The task is to find the pressure that brings the volume per atom of LaAlO3 (R-3c) to 11.18 Å³, within 0.03 Å³. Each run is a calculation with MACE-MPA-0 in MACE. The calculations are limited to the settings 0, 3, 6 and 12 GPa.

Step 1: run at 6 GPa. The value is 10.84 Å³. Physics helps here: pressure lowers the volume per atom. The current value is too low. So we move to 3 GPa. Its result is 11.00 Å³. We draw a straight line through the last two results. It meets the target near −0.4 GPa. We run at 0 GPa, the closest setting, and get 11.17 Å³. That completes the search. The answer is 0 GPa, with a value of 11.17 Å³, after three runs.